**Finding the pressure that gives BP (wurtzite) the right density**

Calculations with r2SCAN in the unnamed code are used to track down the pressure at which the density of BP (wurtzite) comes to 3.14 g/cm³, allowing a margin of 0.03 g/cm³. Because runs can only be performed at -2, -1, 0, 1.8, 4.2, 9, 18, 30, 45 and 60 GPa, the question comes down to choosing among these settings.

The first run, at −1 GPa, gives 2.95 g/cm³. So far the result is too low. Physics offers a guide here: pressure raises the density. Following that hint, the next run uses 4.2 GPa and yields 3.04 g/cm³. Fitting a straight line to the last two points puts the target near 10.0 GPa. At 9 GPa, the nearest setting available, the result is 3.12 g/cm³. This result is close enough to the target of 3.14 g/cm³, and the search stops.